This protocol describes a search through 13 crystals that contain oxygen for a band gap of 1.76 eV, within 0.20 eV. The candidates are calculated one by one with the unnamed code at the r2SCAN+rVV10 level.

The table below lists the mean atomic mass of each candidate, which is already known.

```
candidate         mean atomic mass (u)
SnO (Pmn2_1)                        67
Hf2N2O (P2_1/m)                     80
GeO2 (rutile)                       35
MgO2H2 (P-3m1)                      12
SnO2 (I4_1/amd)                     50
As2O3 (P2_1/c)                      40
ZrO2 (Pbca)                         41
SrSnO3 (I4/mcm)                     51
Li2ZrO3 (C2/c)                      26
PbO2 (CdI2 type)                    80
SnO2 (P6_3mc)                       50
WO3 (Pm-3m)                         58
SiO2 (C222_1)                       20
```

Earlier results for crystals that contain oxygen show that those with a higher mean atomic mass mostly have a smaller band gap. This guides the choice of the next candidate. Run 1: ZrO2, which gives 4.29 eV. We are above the target and go to a higher mean atomic mass: the calculation for SnO, with a mean atomic mass of 67 u, yields 1.66 eV. That meets the target of 1.76 eV, so the search stops with this crystal.